We want to know at which pressure the mean nearest-neighbour distance of TiNiSi4 (Amm2) comes to 2.426 Å, allowing a deviation of 0.001 Å. Calculations with r2SCAN in VASP 6.6.1 give the answer. Calculations are available at 0, 2.5, 5 and 7.5 GPa and at no other settings.

At 0 GPa, the first run gives a value of 2.441 Å. We know that pressure usually brings the atoms closer together. With the current value too high, this points to 2.5 GPa as the next setting, which gives 2.437 Å. The last two runs define a straight line, which crosses the target at about 9.4 GPa. At 7.5 GPa, the nearest available setting, the result is 2.426 Å. With this result close enough to 2.426 Å, the search ends after three runs.